We determine the biaxial strain in the (001) plane at which the density of Si3Ge (P-4m2) reaches 3.32 g/cm³ within 0.01 g/cm³, using PBEsol calculations in GPAW. Calculations are available only at the following settings: -4.5, -3, -1.5 and 0 %.

An initial run at -3 % gives 3.26 g/cm³.

It is known that stretching a crystal usually lowers its density. As the value so far is too low, the search moves to -4.5 %, which gives 3.32 g/cm³. With this result inside the tolerance, the search concludes after two runs.